A minimum direct gap of 3.09 eV, within 0.02 eV, is targeted for GaAl3N4 (Cm) by varying the biaxial strain in the (001) plane. All runs were made in VASP with PBEsol. Only a fixed set of settings can be used for the runs, namely -1.2, 0, +1.2 and +2.4 %.

The initial run was done at 0 % and yields 3.46 eV. This is too high, and from one run the direction to go is not known, so a second run is made at +1.2 %. It gives 3.29 eV. From a straight line through the two most recent results, the target should be met near +2.6 %. The run was made at +2.4 %, the nearest possible setting, giving 3.08 eV. The result is close enough to the target of 3.09 eV, and three runs were needed in total.

Each of the runs discussed above is collected in the table that follows, ordered as they were run.

| strain (%) | minimum direct gap (eV) |
|---|---|
| 0 | 3.46 |
| 1.2 | 3.29 |
| 2.4 | 3.08 |